# Finding the right biaxial strain in the (0001) plane for a chosen volume per atom in Zr4AlCdC2 (P-6m2)

The task is to find the biaxial strain in the (0001) plane at which Zr4AlCdC2 (P-6m2) has a volume per atom of 17.49 Å³, within 0.04 Å³, using PBE calculations in GPAW 26.7.0. Here the choice is restricted: a run can be set up at -1.5, -0.75, 0, +0.75 and +1.5 %, but nowhere else.

The first run, at 0 %, gives 17.86 Å³. It is well established that stretching a crystal usually gives it more volume. Given that the current value is too high, -1.5 % is the natural next choice, and it yields 17.47 Å³. This lands close enough to the target of 17.49 Å³, and the search stops there.